Here is how I found the biaxial strain in the (0001) plane at which Mg3P2 (P-3m1) has a volume per atom of 19.19 Å³, to within 0.03 Å³. All runs were done with PBEsol in Quantum ESPRESSO. I should add that I can only run the calculations at -1, -0.5, 0, +0.5 and +1 % and at nothing in between.

I started at -0.5 % and got 19.08 Å³.

The value so far was too low, and since stretching a crystal usually gives it more volume, the next setting had to lie on the side that corrects this. I chose 0 %, which gave 19.21 Å³.

Since this lies within the tolerance, the search was complete after two runs.